Selecting crystals that contain nickel by bulk modulus

Calculations with MACE-MPA-0 in MACE, done one candidate at a time, are used to find which of 9 crystals that contain nickel has a bulk modulus of 281.8 GPa within 3.0 GPa.

Known values of the formation energy from earlier calculations are collected for all candidates here.

```
candidate    structure  formation energy (eV/atom)
FeCoNiPt        P4/mmm                      -0.089
NiRu2            P-62m                       0.112
NiCu2Pt            R3m                      -0.030
Ni6Sn2P          P-62m                      -0.265
Mn2FeNi12Pt       Pmmm                      -0.088
Co2NiIr           P3m1                       0.064
GdCo4Ni           Cmmm                      -0.122
MnFeNiPt          Pmm2                      -0.155
Ni8CN            Fm-3m                       0.099
```

In earlier results for crystals that contain nickel, crystals whose formation energy is higher mostly had a higher bulk modulus. The search follows this rule within the family.

Starting with Ni6Sn2P gives 138.9 GPa. The value is below the target. A candidate with a higher formation energy, NiRu2 at 0.112 eV/atom, gives 279.9 GPa. This crystal matches the target of 281.8 GPa and is the one that was looked for. The search ends after two runs.